The task is to find the biaxial strain in the (0001) plane that brings the band gap of LiAlO2 (R-3m) to 6.25 eV, within 0.04 eV, with PBE calculations in SIESTA 5.4.2. Runs could be performed at -1, 0, +1 and +2 % and at no other settings.

Starting at 0 %, the result is 5.95 eV.
This is too low, and a single run does not show which way to go, so a second run is made at +2 %. It gives 5.40 eV.
By a linear estimate from the last two runs, the target lies at about −1.1 %. The nearest setting, −1 %, yields 6.23 eV.
The result meets the target of 6.25 eV within the tolerance, so the search stops here.